The aim is to find the biaxial strain in the (001) plane at which the basal-plane phonon-limited resistivity at 300 K of ScAs (rock salt) reaches 12.9 μΩ cm, within 0.3 μΩ cm. Calculations with PBEsol in the unnamed plane-wave code are used to answer this. Calculations are available only at -2, -1, +1 and +2 %, so the question can be answered only for these settings.

At +2 %, the initial calculation yields 17.4 μΩ cm.

Because the opening run at the extreme end of the range already produced a value above the target, the search could move in one direction only. At -1 % the result was 13.0 μΩ cm. In total two runs were needed, as this result falls within the tolerance.